This brief seeks the biaxial strain in the (001) plane that brings the minimum direct gap of Ge2CO2 (I-4m2) to 3.167 eV within 0.009 eV, using mBJ in VASP 6.6.1. The geometries used were relaxed with PBE+D3(BJ) in advance. No settings other than -3, -2, -1 and 0 % are available for calculation.

The first run, at 0 %, gives 3.090 eV. An extreme setting was tried first and gave too low a value. The remaining options all lie on one side, so -2 % comes next: 3.222 eV.

The straight line through the two most recent runs meets the target at about -1.2 %. At -1 %, the nearest setting, the result is 3.164 eV. The run at -1 % gives 3.164 eV, which meets the target of 3.167 eV.